In this part I wanted to find out at which biaxial strain in the (0001) plane the volume per atom of ZrNCl (R-3m) reaches 16.896 Å³, within 0.050 Å³. To answer this I ran calculations with r2SCAN+D3(BJ) in VASP. Only -4.5, -3, -1.5 and 0 % could be used as settings in my runs.

The first calculation was at -4.5 %, and the result was 16.249 Å³. The value so far was too low. Since stretching a crystal usually gives it more volume, I moved to -3 %, which gave 16.571 Å³.

A linear estimate from the last two runs put the target at about -1.5 %. I could not use that value exactly, so I ran -1.5 % instead and obtained 16.896 Å³. Since this lies within the tolerance, I took it as the final result and stopped.